### A density to order: choosing from crystals that contain tin

The task: find among 13 crystals that contain tin one whose density is 4.271 g/cm³, within 0.300 g/cm³. I worked through the candidates one at a time with SCAN in VASP. Each candidate's mean atomic mass was available before the search:

```
candidate           mean atomic mass (u)
Si4Ge5Sn (Imm2)                       59
GeSnPb6 (P-42m)                      179
Si13Sn (R3)                           35
Cs2SnI6 (Fm-3m)                      127
Ca2SnPBr3 (P4/mmm)                    67
SiSn (Pmma)                           73
SiSnAs2 (I-42d)                       74
Si3SnO8 (Immm)                        28
NiSn (CsCl type)                      89
Ag3Sn (Fm-3m)                        111
Pd2Pt2GeSn (Pmmm)                    132
Ti2SnPbO6 (P4/mmm)                    52
Au3Pd4Sn2 (P-3m1)                    139
```

Earlier results offer a useful hint for crystals that contain tin. Those with a higher mean atomic mass mostly also have a higher density, so I chose with that in mind.

I started with Ca2SnPBr3, which gives 3.796 g/cm³.

Falling short of the target, I turned to a crystal with a higher mean atomic mass, SiSn at 73 u. It gives 4.569 g/cm³.

That meets the target of 4.271 g/cm³, so this crystal is the one.